One by one, 16 crystals that contain selenium can be calculated with MACE-MPA-0+D3(BJ) in MACE 0.3.16. The question is which of them has a mean nearest-neighbour distance of 2.5405 Å, within 0.0200 Å. The mean atomic masses of all candidates are known from the start:

| candidate | structure | mean atomic mass (u) |
|---|---|---|
| ZrHf2Se6 | P-31m | 102.4 |
| GaIn3Se2S2 | P3m1 | 79.5 |
| Cu2Bi2SeSO2 | P4mm | 86.0 |
| GaCuSe2 | I-42d | 72.8 |
| In8Se5S3 | P3m1 | 88.1 |
| Ga4Se3S | Cm | 68.5 |
| Hg2SnSe4 | I-4 | 119.4 |
| Y2Bi2Te3Se3 | Cm | 121.5 |
| W4SeS7 | Pm | 86.6 |
| Hg2TeSe | P-4m2 | 151.9 |
| GaInTeSe | R3m | 97.8 |
| Bi4P2Se3 | P-3m1 | 126.1 |
| Sb8SeS11 | Pm | 70.3 |
| MgZnSe2 | P-6m2 | 61.9 |
| Tl8TeSe4S3 | P3m1 | 135.9 |
| Bi2TeSe2 | R-3m | 140.7 |

Earlier results for crystals that contain selenium show that those with a higher mean atomic mass mostly have a larger mean nearest-neighbour distance. This guides the choice of the next candidate.

The search starts with Tl8TeSe4S3, whose mean nearest-neighbour distance turns out to be 2.7097 Å.

That is too high, so the next candidate should have a lower mean atomic mass: ZrHf2Se6, at 102.4 u. It gives 2.6693 Å.

The result is too high. Aiming lower, we pick a candidate with a lower mean atomic mass, namely GaIn3Se2S2 with 79.5 u, and obtain 2.5594 Å.

This crystal meets the target, and the search stops here.